### Searching films that contain scandium for a chosen band gap

This search runs through 13 films that contain scandium, one PBEsol calculation in VASP 6.6.1 at a time, until a band gap of 1.509 eV, within 0.080 eV, turns up. Earlier work has calculated the mean nearest-neighbour distance for all candidates. The table lists them.

| candidate | crystal structure | film | mean nearest-neighbour distance (Å) |
|---|---|---|---|
| MgSc2Ga2(100) | P4/mbm | 7.2 Å | 2.763 |
| ScAl2N3(10-10) | – | 8 Å, Sc at the surface | 1.899 |
| ScCoSi(010) | Pnma | 7.9 Å | 2.370 |
| ScAl5O9(0001) | – | 13 Å, Sc at the surface | 1.851 |
| KScO2(11-20) | R-3m | 8.0 Å | 2.198 |
| YSc2In2N5(100) | – | 9 Å, Y at the surface | 2.145 |
| YScAlN3(11-20) | P3m1 | 4.8 Å | 2.048 |
| YScInN3(110) | I4mm | 4.7 Å | 2.210 |
| Y2Sc3N5(100) | C2/m | 19.0 Å | 2.203 |
| ScInS2(11-20) | – | 7 Å, S at the surface | 2.511 |
| Lu2ScAg3(110) | – | 7 Å, Lu at the surface | 2.879 |
| ScAlTeC(11-20) | R3m | 15.2 Å | 2.135 |
| ScAlGaN3(110) | I4mm | 8.6 Å | 2.032 |

The search draws on a trend in earlier results for films that contain scandium. Those with a larger mean nearest-neighbour distance mostly show a smaller band gap. The search starts with Lu2ScAg3(110). Its band gap is 0.000 eV. Since the value lies below the target, we choose ScCoSi(010) for its smaller mean nearest-neighbour distance, 2.370 Å. Its result is 0.000 eV. To raise the value, we try ScAl2N3(10-10), with a mean nearest-neighbour distance of 1.899 Å, which is smaller. It returns 1.743 eV. Drawing a straight line through the latest two points, we expect the target at a mean nearest-neighbour distance of about 1.962 Å. ScAlGaN3(110), with 2.032 Å, is the nearest choice and returns 1.555 eV. This is the crystal the search is after, found after four runs.